This brief searches 12 crystals that contain selenium for one whose shear modulus is 37.65 GPa, to within 0.70 GPa. Each candidate is calculated in turn with HISS, using the unnamed plane-wave code.

The mean nearest-neighbour distance of each candidate is known from earlier calculations and is listed below.

```
candidate      structure  mean nearest-neighbour distance (Å)
Mg2AlAgSe4         I-42m                               2.4667
Zn2SeO             P-4m2                               2.1703
Al2Cu2SeS3            C2                               2.2876
Cd2SeO             P-4m2                               2.3699
Ga2CuAgTe2SeS         P1                               2.4320
MgCuAgSiSe4          I-4                               2.3821
LiGa2AgSe4           I-4                               2.4520
Li2Al2SeS3            C2                               2.3109
LiGaSe2            I-42d                               2.4343
MgAg2SiSe4         I-42m                               2.4098
GaInAg2TeSe3          P1                               2.5211
MgCu2SiSe4         I-42m                               2.3550
```

Earlier results for crystals that contain selenium show that those with a larger mean nearest-neighbour distance mostly have a lower shear modulus. This guides the choice of candidates.

The first candidate is MgCuAgSiSe4, and its shear modulus comes out as 21.64 GPa. The result lies below the target. The next candidate therefore has a smaller mean nearest-neighbour distance: Zn2SeO, at 2.1703 Å, which gives 37.69 GPa. This crystal meets the target within the tolerance, which ends the search after two runs.